This section determines the biaxial strain in the (0001) plane for which the density of CaV2As2 (P-3m1) is 4.96 g/cm³ within 0.01 g/cm³. All runs use PBE in GPAW. Runs are available at -0.75, 0, +0.75 and +1.5 % and at no intermediate or further settings.

Starting at 0 %, the calculated value is 4.91 g/cm³. Because stretching a crystal usually lowers its density, a value that is too low indicates which side to search. The next setting was −0.75 %, and the result was 4.96 g/cm³. Since this is close enough to 4.96 g/cm³, the search is complete.